### Finding the strain along [0001] under uniaxial stress that gives AlBAsN (R3m) the right elastic constant C13

The aim here is to find the strain along [0001] under uniaxial stress at which the elastic constant C13 of AlBAsN (R3m) reaches 57 GPa, within 1 GPa. Calculations with PBEsol in Quantum ESPRESSO provide the answer. Because runs can only be performed at -3, -2, -1 and 0 %, the question comes down to choosing among these settings.

To begin with, a run at 0 % gives 50 GPa.

The search began at the edge of the range, where the result turned out too low. That narrowed the options to settings on one side only, and the following run, with -1 %, gives 56 GPa. This is within the tolerance of the target value, so no further runs are needed.